This search fixes the share of Te replaced by S for which CdTe (zinc blende) reaches a density of 5.636 g/cm³, give or take 0.050 g/cm³. Calculations: PET-OMAD-S, UPET. We can run the calculations only at 0, 25, 50, 75 and 100 %.

Starting point 75 %. Result: 5.196 g/cm³.
Too low so far, and the direction is unclear from a single run. We add a run at 100 %: 4.848 g/cm³.
From the last two runs a straight line gives roughly 43 %. We take 50 % as the nearest setting. Result: 5.466 g/cm³.
We fit a straight line to the last two runs, which hits the target near 36 %. The run at 25 %, closest to that, gives 5.667 g/cm³.
This is within the tolerance, so the search stops here.